Calculations in UPET with PET-OMAD-S+D3(BJ) give the change in volume per atom of one candidate at a time. The search covers 13 point defects in crystals that contain scandium. The target is -2.76 %, within 0.30 %.

The distance to the site's neighbours of every candidate is known from earlier calculations. Here they are.

```
candidate    crystal structure                      defect  mean distance to neighbours (Å)
Sc4In3N7                  C2/m  Cd-doped, cell of 28 atoms                           2.3547
Sc7AlN8                   C2/m   O-doped, cell of 32 atoms                           2.2322
ScAuSn            half-Heusler                       25% Y                           2.8256
YScInN3                   I4mm                      3.7% O                           2.3614
Sc2CdO4                    R3m  Zn-doped, cell of 28 atoms                           1.9968
ScAlIn2N4                   Pm                       25% O                           2.1506
Ba2ScNbO6                Fm-3m                    16.7% Cl                           2.4729
Y3Sc2InN6                 P3m1  Sr-doped, cell of 36 atoms                           2.4820
Sc2AlInN4                 P2/m  Pb-doped, cell of 32 atoms                           2.2590
Sc5AlN6                   C2/m                     8.33% C                           2.1877
YScGaN3                   P3m1                      25% Ge                           2.1358
YSc5GaN7                    Cm                     14.3% S                           2.4590
Sc2Al2In3N7                R3m                     4.76% O                           2.2600
```

A rule from earlier results applies to point defects in crystals that contain scandium. Those with a larger distance to the site's neighbours mostly have a larger change in volume per atom. So the distance to the site's neighbours guides the choice.

First up: Cd-doped Sc4In3N7, with a change in volume per atom of 0.37 %.

Above target, so the search turns to a smaller distance to the site's neighbours. ScAlIn2N4 with 25% O has 2.1506 Å and gives 1.30 %.

The result for ScAlIn2N4 with 25% O moved away from the target. The rule of thumb failed here. Distance to the site's neighbours is not all that counts. The search goes on. To lower the value, a candidate with a smaller distance to the site's neighbours was selected. Zn-doped Sc2CdO4, with 1.9968 Å, gave -2.67 %.

The result matches -2.76 % within the tolerance. The search among the crystals stops here.